Biaxial strain in the (0001) plane required for a target in-plane stress in TiSn2S6 (P-3m1)

At which biaxial strain in the (0001) plane does the in-plane stress of TiSn2S6 (P-3m1) come to -1.406 GPa, within 0.100 GPa? Calculations with CHGNet 0.3.0+D3(BJ) in the chgnet package are used to answer this. Results can be obtained for -1.6, -0.8, +0.8 and +1.6 %, and for no setting in between or beyond.

The first run, at +1.6 %, gives 1.700 GPa. The last result is too high. Given that more stretching needs more tensile stress, the search moves to +0.8 %. This setting yields 0.777 GPa. Fitting a straight line to the last two results puts the target near -1.09 %. The run is made at -0.8 %, the nearest available setting, giving -0.946 GPa. The linear estimate from the last two runs is about -1.23 %. The closest setting that can be run is -1.6 %, and it gives -1.672 GPa. No setting meets the target. -1.6 % and -0.8 % are neighbouring settings whose results bracket -1.406 GPa, but neither lies within the tolerance. The closer one is -1.6 %, with -1.672 GPa. A straight line between the two results reaches -1.406 GPa at about -1.31 %.

All runs are summarised below in order of execution.

```
strain (%)  in-plane stress (GPa)
1.6                         1.700
0.8                         0.777
-0.8                       -0.946
-1.6                       -1.672
```